**How to set the biaxial strain in its plane so that MoSeS (single layer) reaches a chosen mean nearest-neighbour distance**

The question is at which biaxial strain in its plane the mean nearest-neighbour distance of MoSeS (single layer) reaches 2.4390 Å, within 0.0010 Å. I answered it with PBEsol calculations in GPAW 26.7.0. The choice is limited to -2, -1, 0, +1 and +2 %, so any answer has to be one of those.

I started at -1 %, which gives 2.4285 Å. The value so far is too low. Since stretching a crystal usually moves its atoms apart, the next setting to try is +1 %, and that gives 2.4419 Å. Since -1 % and +1 % bracket the target, I tried 0 %, which lies between them. That gives 2.4350 Å. No setting hits the target. The neighbouring settings 0 % and +1 % give results on either side of 2.4390 Å, but neither is within the tolerance. The closer one is +1 %, with 2.4419 Å. A straight line between the two results reaches 2.4390 Å at about +0.6 %.